# Screening crystals of space group P3m1 by transverse speed of sound

We search 13 crystals of space group P3m1 for a transverse speed of sound of 1.9 km/s, with a tolerance of 0.1 km/s, calculating one candidate at a time with PET-MAD-S 1.6 in UPET.

The following table gives the mean nearest-neighbour distance for each candidate, as found in earlier calculations.

| candidate | mean nearest-neighbour distance (Å) |
|---|---|
| InB5Sb4As2 | 2.22 |
| CdHg2Se3 | 2.67 |
| Zn2CdTe2Se | 2.59 |
| Zr2MoCN2 | 2.21 |
| Cd3HgTe2SeS | 2.67 |
| Ti2AlRu | 2.61 |
| TaWSiC | 2.31 |
| YAl2InN4 | 1.96 |
| GaIn2BiP2 | 2.52 |
| CsRb2KZr2F12 | 2.21 |
| TaMo2CN2 | 2.18 |
| AlGa2Sb3 | 2.66 |
| Ta2NbSiC4 | 2.01 |

In earlier results for crystals of space group P3m1, crystals with a larger mean nearest-neighbour distance have usually had a lower transverse speed of sound. The search makes use of this trend.

The search begins with TaWSiC, for which the result is 3.3 km/s. The result is above the target, so we move to a crystal with a larger mean nearest-neighbour distance. We choose CdHg2Se3 (2.67 Å), which gives 1.4 km/s. A linear estimate from the last two results suggests a mean nearest-neighbour distance of about 2.58 Å. Among those left, Zn2CdTe2Se is nearest, with 2.59 Å. Its result is 1.9 km/s. That matches the target of 1.9 km/s within the tolerance, and the search is complete after three runs.